The aim here is to find the biaxial strain in the (100) plane at which MgCoO2 (Pmmm) has an in-plane stress of -8.25 GPa, within 0.80 GPa. The calculations use LDA in GPAW. The available runs cover -2, -1, +1 and +2 %, and nothing in between or beyond.

Starting at +2 %, we get 7.61 GPa. The value so far is too high. Since more stretching needs more tensile stress, the next setting to try is -1 %, which gives -4.02 GPa.

From the last two runs, a linear estimate gives roughly -2.1 %. The next run is at -2 %, the nearest available, and gives -8.23 GPa. This hits the target. The setting is -2 %, with a value of -8.23 GPa, found in three runs.